Among 9 crystals of two elements, which one has a longitudinal speed of sound of 6.4 km/s (within 0.2 km/s)? We compute candidates singly with vdW-DF-C09 in SIESTA. The table below lists the known mean atomic mass of each candidate.

| candidate | structure | mean atomic mass (u) |
|---|---|---|
| RuO2 | Pa-3 | 44.4 |
| LaAg | CsCl type | 123.4 |
| HfZn2 | cubic Laves | 103.1 |
| WO3 | Cmcm | 58.0 |
| ZnO | wurtzite | 40.7 |
| WS3 | ReO3 type | 70.0 |
| AlP | wurtzite | 29.0 |
| IrO2 | Pa-3 | 74.7 |
| PdPb2 | I4/mmm | 173.6 |

Earlier results on crystals of two elements guide the search. In that group, crystals whose mean atomic mass is higher mostly have a lower longitudinal speed of sound.

We start with HfZn2, which gives 4.6 km/s. Too low, so we turn to a lower mean atomic mass and pick WS3 (70.0 u). The result is 6.0 km/s. A straight line through the last two results places the target at a mean atomic mass of about 60.5 u. Among the remaining candidates, WO3 comes nearest, with 58.0 u, and gives 6.3 km/s. That matches the target 6.4 km/s within the tolerance, and the search stops at this crystal after three runs.